**Reaching a chosen density in NiS (NiAs type) by adjusting biaxial strain in the (0001) plane**

Calculations with MACE-MPA-0 in MACE are used to determine the biaxial strain in the (0001) plane at which the density of NiS (NiAs type) comes to 5.363 g/cm³, within a tolerance of 0.010 g/cm³. Runs can be made at 0, +1.2, +2.4 and +3.6 %, but not at values in between or beyond these.

Starting at 0 %, we obtain 5.595 g/cm³. The result up to this point is too high. It is known that stretching a crystal usually lowers its density, so the setting has to be shifted accordingly, and with +1.2 % the calculation gives 5.516 g/cm³. The linear estimate based on the two most recent runs is about +3.5 %. Since +3.6 % is the nearest setting available, we calculate there and find 5.357 g/cm³. This lies within the tolerance of the target, so the search ends here.